**Which of the crystals of four elements has the desired formation energy?**

Here, 13 crystals of four elements are candidates for a formation energy of -0.537 eV/atom, with a tolerance of 0.100 eV/atom. Their formation energies are calculated singly with PBEsol, run in VASP, until one fits. The following table gives the mean nearest-neighbour distance for every candidate, taken from earlier calculations.

```
candidate,mean nearest-neighbour distance (Å)
AmRbO2F2 (R-3m),2.2110
YInCd2O5 (P6_3/mmc),2.1654
Cd4SiSnO8 (F-43m),1.9465
Y2Sc5InN8 (P4/mmm),2.2772
Mg12BiAs6P (R-3m),2.6597
CaZrCo2O6 (R32),1.9353
NiCu4AgSn2 (Amm2),2.6312
InAg5AsO6 (P312),2.0523
NbGeSnC (Pmm2),2.2371
Ta4InTe4Se4 (F-43m),2.6012
LiAlSn2O6 (R3),1.9671
CsAlSiO4 (P6_3),1.8612
In3Au3P2N2 (P4mm),2.3155
```

For crystals of four elements, earlier work suggests a general tendency: where the mean nearest-neighbour distance is larger, the formation energy is mostly higher as well. The search makes use of this.

For YInCd2O5, the first crystal examined, the result is -1.925 eV/atom. The last result lies below the target, which points to a crystal with a larger mean nearest-neighbour distance. Ta4InTe4Se4, at 2.6012 Å, produces -0.547 eV/atom. This crystal fulfils the requirement, and no further candidates need to be examined.